The question was at which pressure the density of CaCN2 (R-3m) reached 2.38 g/cm³, within 0.01 g/cm³. We answered it with PET-OMat-S calculations in UPET. The answer had to come from runs at 0, 2, 4, 6 and 8 GPa. Those were the only settings allowed.

At 0 GPa, the first run gave 2.23 g/cm³. The current value was too low. The next step followed from the fact that pressure raises the density. We chose 2 GPa. It gave 2.30 g/cm³.

Fitting a straight line to the last two points gave about 4.3 GPa. At 4 GPa, the nearest available setting, the value was 2.36 g/cm³. The last step went the right way but not far enough. The next run was at 6 GPa. It gave 2.42 g/cm³. The search ended without a match. 4 GPa and 6 GPa sat next to each other, and the target of 2.38 g/cm³ lay between their results. Both missed the tolerance. 4 GPa was closer and gave 2.36 g/cm³. Straight-line interpolation placed the target near 4.7 GPa.